**Adjusting share of Pt replaced by Ag to reach a chosen bulk modulus in Pt (fcc)**

Goal: a bulk modulus of 165 GPa (within 10 GPa) for Pt (fcc), to be reached by adjusting the share of Pt replaced by Ag. All runs used EAM in LAMMPS 22 Jul 2025. We could run the calculations at 0, 25, 50, 75 and 100 %, and at no other settings.

Run 1 was made at 100 % and gave 104 GPa. The result of the first run, made at an end of the range of settings, was too low. That left only the settings on one side. 75 % was tried next and gave 141 GPa. Fitting a straight line to the last two runs gave about 59 %. The closest setting on hand, 50 %, was run next and gave 192 GPa. The search stopped without success. Runs at the neighbouring settings 50 % and 75 % fell on either side of the target, 165 GPa, both outside the tolerance. 75 % was the closer, with 141 GPa. By linear interpolation the target corresponded to about 63 %.